This section identifies a crystal among 8 crystals of three elements whose maximum atomic spin moment equals 2.2 μB within 0.1 μB. Each candidate is calculated in turn with LDA in SIESTA. The geometries stem from an earlier relaxation at the rev-vdW-DF2 level.

Earlier calculations provide the density of states near the Fermi level of each candidate, listed in the following table.

```
candidate  structure  DOS within 0.2 eV of the Fermi level (states/eV per atom)
CrPtS4          P2/m                                                        0.4
MnPSe3           R-3                                                        0.4
CrAsSe4         P2/m                                                        0.5
Re2SeS3         P3m1                                                        0.8
CrPtSe4         P2/m                                                        0.4
Mn2TeSe         P4mm                                                        0.7
Mn2Ge2O5       P-3m1                                                        0.5
CrPtTe4         P2/m                                                        0.4
```

The choice of candidates follows a trend seen in earlier results for crystals of three elements. In these, a higher density of states near the Fermi level usually comes with a smaller maximum atomic spin moment. For CrPtTe4, the first candidate, the calculation gives 2.8 μB. To bring the value down, we move to CrAsSe4, which has a higher density of states near the Fermi level (0.5 states/eV per atom). Its result is 2.2 μB. This makes it the crystal sought, and the search stops here.